**Choosing among films that contain titanium by ionisation energy**

Which crystal has an ionisation energy of 7.6 eV, within 0.1 eV? There are 10 films that contain titanium to choose from. We calculate the ionisation energy for one at a time, with HSE06 in VASP. The structures used here come from an earlier relaxation with PBEsol. From earlier calculations, each candidate has a known band gap. The table gives them.

```
candidate          crystal structure                     film  band gap (eV)
TiC(110)                 zinc blende                    6.7 Å            1.0
Cs2TiCl6(111)                  Fm-3m                    5.9 Å            3.8
TiSnS4(110)                     Imma                   10.0 Å            1.7
HfTiO4(010)                   P2_1/m                    3.8 Å            5.8
TiSiN2O(010)                      Cc                    8.7 Å            3.0
Hf2Ti2SeO7(100)                    –   8 Å, Se at the surface            3.9
TiRhAs(110)                        –   8 Å, As at the surface            0.6
Ti3Sn3Se2S10(110)                  –   8 Å, Se at the surface            1.3
Ti3SeO5(001)                       –  14 Å, Se at the surface            2.6
TiO2(001)                       Pbcn                   12.2 Å            3.9
```

For films that contain titanium, earlier results link the two properties: a larger band gap mostly comes with a higher ionisation energy. This tells us which candidate to try.

The first candidate is Ti3Sn3Se2S10(110). Its ionisation energy comes out as 6.5 eV. The value falls short of the target. Next is Ti3SeO5(001), with a larger band gap, namely 2.6 eV. The calculation gives 7.3 eV. The last two results define a straight line. On it, the target falls at a band gap of about 3.1 eV. TiSiN2O(010) comes closest, with 3.0 eV, and gives 6.0 eV. The value for TiSiN2O(010) went away from the target. The band gap is clearly not the only factor. The search continues. We are too low. A crystal with a larger band gap should help. Hf2Ti2SeO7(100) has 3.9 eV and gives 7.8 eV. By a linear estimate, the target needs a band gap of about 3.8 eV. The nearest crystal left is Cs2TiCl6(111), with 3.8 eV. Its value is 7.6 eV. This crystal meets the target of 7.6 eV. We stop after five runs.